This section traces a search for the biaxial strain in the (001) plane at which the mean nearest-neighbour distance of SnPbTeSe (P4/mmm) equals 3.08 Å, within 0.01 Å, based on PBEsol calculations performed in Quantum ESPRESSO 7.5. It should be kept in mind that the calculations were restricted to -3, -2, -1 and 0 %.

We begin at 0 %, where the calculation yields 3.10 Å. The current value is too high, and the physics offers a clear guide here: stretching a crystal usually moves its atoms apart. Following this, the search turns to -2 %, where the value is 3.05 Å. A linear estimate from the last two results places the target near -0.8 %. We therefore run at -1 %, the closest available setting, and obtain 3.08 Å. This meets the target of 3.08 Å within the tolerance, which concludes the search after three runs.